The target is a formation energy of -0.146 eV/atom, with a tolerance of 0.030 eV/atom. There are 13 crystals that contain gallium to choose from. We calculate them one at a time, with PBE in VASP.

Here is a table of the mean nearest-neighbour distance for all candidates. The values come from earlier calculations.

```
candidate     structure  mean nearest-neighbour distance (Å)
Sr3GaPO7         P6_3mc                                 1.84
Ga4PN3            P-43m                                 2.06
Ga5Sb4P             R3m                                 2.59
Sc4GaIn2N7         Imm2                                 2.23
GaCuS2             P3m1                                 2.27
AlGaIn2As3N          Pm                                 2.27
AlGa4Sb4As           Cm                                 2.62
AlGaInB3P3N3         P3                                 1.80
YGaInN3            Imm2                                 2.23
AlGa3Sb2As2          Cm                                 2.54
Al2Ga2InSb5         R3m                                 2.71
GaIn3Se6             R3                                 2.67
MgAlGaS4            R3m                                 2.35
```

We can use earlier results for crystals that contain gallium. In these, a larger mean nearest-neighbour distance usually comes with a higher formation energy. So the mean nearest-neighbour distance helps us choose. The first candidate is AlGaIn2As3N. Its formation energy comes out as -0.236 eV/atom. This falls short of the target. Next we look for a larger mean nearest-neighbour distance. We take MgAlGaS4, whose mean nearest-neighbour distance is 2.35 Å. It yields -0.900 eV/atom. Here the rule of thumb fails. MgAlGaS4 moved us away from the target. The mean nearest-neighbour distance does not explain everything. We continue. Since the value is too low, GaIn3Se6 follows. Its mean nearest-neighbour distance of 2.67 Å is larger. The calculation gives -0.441 eV/atom. The target is higher than this. We move to a crystal with a larger mean nearest-neighbour distance. That is Al2Ga2InSb5, at 2.71 Å. The result is -0.140 eV/atom. So this crystal matches the target of -0.146 eV/atom. We can stop the search now.